### Searching among crystals that contain carbon for a given formation energy

Worked exercise: from a list of 8 crystals that contain carbon, identify one with a formation energy of −1.468 eV/atom, give or take 0.040 eV/atom. The calculations use PBEsol in GPAW and are done one by one.

The table below gives the volume per atom of each candidate, taken from earlier calculations.

```
candidate           volume per atom (Å³)
ZrSiSnC (Pmn2_1)                  16.669
Sc3PbC (Pm-3m)                    18.273
Ti2W3CN4 (P3m1)                    9.884
Si7PbC8 (F-43m)                   11.211
TaC (rock salt)                   10.965
Ti3GeC2 (P6_3/mmc)                12.027
Ti2CN (P4/mmm)                     9.613
Si4Ge4PbC (Cm)                    20.130
```

We are guided by earlier results for crystals that contain carbon: within this group, a larger volume per atom mostly goes with a higher formation energy. For the first candidate, Si7PbC8, we obtain a formation energy of 0.060 eV/atom. The result is above the target. The next candidate should have a smaller volume per atom, and Ti2CN, at 9.613 Å³, gives −1.443 eV/atom. This crystal is therefore the one we wanted, found after two runs.